Which of 14 crystals of space group C2 had a formation energy of -1.84 eV/atom, to within 0.10 eV/atom, was determined by calculating one candidate at a time with PBEsol in the unnamed code.

The mean atomic mass was already known for every candidate, as listed below.

```
candidate    mean atomic mass (u)
Ti3SiO8                      25.0
In2Cu2Te3S                   96.4
Mg6TeS5                      36.1
In3AgAu                     129.9
Au5Sn                       183.9
Mg2Cd2HgTe5                 111.2
Si3GeO8                      23.7
Ga3In2N5                     50.9
Al3InAs2P2                   50.9
LiTaP3HO10                   27.6
HfTiGa2As2                   85.9
Li4GeCO6                     17.4
Ni5PdC2                      53.0
Cd2Si2Sb3P                   84.7
```

In earlier results for crystals of space group C2, those with a higher mean atomic mass had mostly shown a higher formation energy. The candidates were selected on this basis. Ga3In2N5 was calculated first and gave -0.32 eV/atom. Since the value was above the target, the search moved to a lower mean atomic mass with Li4GeCO6, at 17.4 u, which gave -1.91 eV/atom. This crystal met the tolerance, and the search stopped after two runs.